**Tuning Ba3TiAl2O8 (Cm) to a chosen strain normal to the plane by varying the biaxial strain in the (001) plane**

We want to find the biaxial strain in the (001) plane that brings the strain normal to the plane of Ba3TiAl2O8 (Cm) to -0.495 %, give or take 0.100 %, using PBEsol in Quantum ESPRESSO. Runs can be done at -1, -0.5, +0.5 and +1 %, but not at any setting in between or beyond.

The first run, at -1 %, gives 1.103 %. So far the value is too high. Since a crystal that is stretched in a plane usually gets thinner across it, the next setting to try is -0.5 %, which gives 0.547 %. A linear estimate from the last two runs points to about +0.44 %. We use +0.5 %, the nearest setting we can run, and obtain -0.513 %. That is close enough to the target of -0.495 %, so the search ends after three runs.